Among 14 crystals of space group C2/m that contain nitrogen, which one has a band gap equal to 1.823 eV, to within 0.090 eV? We answer this by calculating the band gap of candidates in turn, using vdW-DF-cx in VASP. The crystal structures had been relaxed beforehand with r2SCAN. The mean atomic mass of each candidate is already known and is given in the table below.

```
candidate,mean atomic mass (u)
ScAlN2,25
ScInN2,47
ZnCd2C3N6,34
Ta2CN,97
W5Mo3N8,82
InAlN2,42
ZrTi6N7,34
YAlN2,36
Sc3AlIn2N6,40
Zr2CN,52
Hf2CN,96
ScAl5N6,22
GaAlN2,31
Nb2CN,53
```

Previous results for crystals of space group C2/m that contain nitrogen suggest that a higher mean atomic mass generally accompanies a smaller band gap. The choice of candidate is guided by this.

Starting with Nb2CN, the calculation gives 0.000 eV.

The target has not been reached, and so the next choice is ScAl5N6, with a lower mean atomic mass (22 u). This gives 2.566 eV.

A linear estimate from the last two results points to a mean atomic mass of roughly 31 u. Among those not yet tried, GaAlN2 lies nearest with 31 u, and we obtain 1.788 eV.

GaAlN2 meets the target with 1.788 eV, after three runs.